**Screening lead-doped crystals by change in volume per atom**

This part of the data set looks for a crystal among 14 lead-doped crystals whose change in volume per atom is 3.8 %, to within 0.2 %. Candidates are calculated one after the other with PBEsol in Quantum ESPRESSO.

The following table lists the candidates together with their distance to the site's neighbours, which earlier calculations had already provided.

| candidate | crystal structure | defect | mean distance to neighbours (Å) |
|---|---|---|---|
| ScAlO3 | R32 | Pb-doped, cell of 40 atoms | 2.291 |
| GaIn2AsP2 | P3m1 | Pb-doped, cell of 36 atoms | 2.674 |
| AlSb | Cmc2_1 | Pb-doped, +0.5% biaxial strain in the (11-20) plane, cell of 32 atoms | 2.942 |
| ScInN2 | P4/mmm | Pb-doped, cell of 32 atoms | 2.437 |
| InN | wurtzite | Pb-doped, cell of 36 atoms | 2.225 |
| Al2Ga3InN6 | Pm | Pb-doped, cell of 24 atoms | 2.215 |
| GaInTe2 | R-3m | Pb-doped, cell of 28 atoms | 3.126 |
| TlPF6 | R-3m | Pb-doped, cell of 32 atoms | 3.081 |
| GaInP2 | P3m1 | Pb-doped, cell of 32 atoms | 2.653 |
| KCr2TlF6 | Fm-3m | Pb-doped, cell of 40 atoms | 2.794 |
| In3SbAsP | P3m1 | Pb-doped, cell of 24 atoms | 2.834 |
| Sr2GaSbO6 | P4/mbm | Pb-doped, cell of 40 atoms | 2.138 |
| LaCrO3 | R-3c | Pb-doped, cell of 40 atoms | 2.706 |
| AgAuF4 | I4/mcm | Pb-doped, cell of 24 atoms | 2.507 |

Since earlier results for lead-doped crystals show that those with a larger distance to the site's neighbours mostly have a smaller change in volume per atom, the distance to the site's neighbours served as a guide in choosing the next candidate.

A first calculation, for Pb-doped TlPF6, returns -0.2 %. That result is too low, so the next candidate is a crystal with a smaller distance to the site's neighbours: Pb-doped ScAlO3, whose distance to the site's neighbours is 2.291 Å. It gives 3.7 %. This crystal is therefore the one the search was looking for, found after two runs.